**Progress report: searching crystals that contain nitrogen for a chosen effective hole mass**

Among 10 crystals that contain nitrogen, we want one with an effective hole mass of 1.57 mₑ, accepting a deviation of up to 0.03 mₑ. The candidates are run one by one with LAK in VASP. For each candidate, the band gap is known from previous calculations, as listed below.

| candidate | band gap (eV) |
|---|---|
| AlIn3B2N6 (Cm) | 1.12 |
| BaZnNF (P4/nmm) | 2.09 |
| Al2Ga3InN6 (P31m) | 2.79 |
| ScInN2 (P-4m2) | 1.79 |
| InB2PN2 (P3m1) | 0.76 |
| MgSiN2 (I-42d) | 4.46 |
| Sc6AsN5 (P31m) | 2.33 |
| YScIn2N4 (Cm) | 1.78 |
| ScAl2In3N6 (P31m) | 1.94 |
| Sc2Al2InN5 (R-3m) | 2.01 |

Within crystals that contain nitrogen, earlier results link a larger band gap to a larger effective hole mass in most cases. This relation shapes the choice of candidates.

1. The search begins with Sc2Al2InN5, with an effective hole mass of 0.69 mₑ.
2. The result is below the target, which points to a crystal with a larger band gap. Next is Al2Ga3InN6 (2.79 eV), giving 0.55 mₑ.
3. For Al2Ga3InN6 the value went the wrong way, which shows that the band gap alone does not decide the outcome. Since the value is too low, we picked MgSiN2, which has a larger band gap of 4.46 eV. The result is 1.56 mₑ.

This crystal meets the target within the tolerance, so no further candidates were needed after three runs.